# Tuning the band gap of YCl3 (single layer) by biaxial strain in its plane

We want to find the biaxial strain in its plane at which the band gap of YCl3 (single layer) reaches 6.738 eV, within 0.007 eV. To answer this, we run calculations with HSE06@PBE in GPAW 26.7.0. For the geometry, we rely on a prior relaxation with PBE. Only the settings -1.5, -0.75, 0, +0.75 and +1.5 % are open to us for calculations.

The search starts at +1.5 %, where the result is 6.792 eV.

I start at one end of the range, and the result is too high. This leaves settings on one side only. With +0.75 %, the value becomes 6.775 eV.

The last two runs suggest, by a straight line, that the target lies at about -0.88 %. We therefore run at -0.75 %, the closest available choice, and get 6.704 eV.

From a linear estimate based on the last two runs, we expect the target near -0.03 %. We run at 0 %, the closest available setting, and obtain 6.743 eV.

The search stops here, with four runs in total, because this value matches 6.738 eV closely enough.

To keep track of the steps, the table below sets out every run in the order in which it happens.

| strain (%) | band gap (eV) |
|---|---|
| 1.5 | 6.792 |
| 0.75 | 6.775 |
| -0.75 | 6.704 |
| 0 | 6.743 |